## Search over strain along [010] under uniaxial stress for a chosen band gap of GeSnO4 (Cmmm)

This search sought the strain along [010] under uniaxial stress giving GeSnO4 (Cmmm) a band gap of 2.377 eV, within 0.008 eV. All runs used HSE06@PBE with GPAW. All structures were taken from prior relaxations with PBE. Runs were possible only at -1.5, -0.75, 0, +0.75 and +1.5 %.

The first run, at 0 %, gave 2.345 eV. The value was below the target. With a single run the direction was unknown, so a second run followed at -0.75 %, giving 2.382 eV. As this lay within the tolerance, the search stopped here, having used two runs. An interpolation between the runs placed an exact value of 2.377 eV at about -0.649 %.